Screening crystals that contain nickel for a chosen value of maximum atomic spin moment

The question is which of 11 crystals that contain nickel has a maximum atomic spin moment of 2.84 μB to within 0.09 μB. The maximum atomic spin moment is obtained candidate by candidate from optB86b-vdW calculations in VASP. From earlier calculations, the density of states near the Fermi level of each candidate is already known, and the values are listed below.

| candidate | structure | DOS within 0.2 eV of the Fermi level (states/eV per atom) |
|---|---|---|
| FeNi3 | Cu3Au type | 0.8 |
| MnNi4Ge3 | Im-3m | 0.6 |
| CoNiPdPt | Pmmm | 1.4 |
| Co2NiSn | P4/mmm | 1.3 |
| MnFeNi6 | P4/mmm | 0.8 |
| Ni3Pt | Cu3Au type | 1.7 |
| FeCoNi2 | Pmm2 | 1.0 |
| ZnCrFeNi | P4mm | 1.4 |
| FeNiPt | P3m1 | 0.9 |
| MnNi2Si | Heusler | 0.7 |
| FeNiPt2 | P4/mmm | 0.9 |

Earlier results for crystals that contain nickel show that those with a higher density of states near the Fermi level mostly have a smaller maximum atomic spin moment, and we use this to guide the choice of the next candidate.

We start with MnNi4Ge3 and obtain a maximum atomic spin moment of 3.35 μB. Since the result is above the target, we turn to a crystal with a higher density of states near the Fermi level, namely FeNi3 (0.8 states/eV per atom). It gives 2.83 μB. The search is thus finished after two runs, since this crystal is the one we set out to find.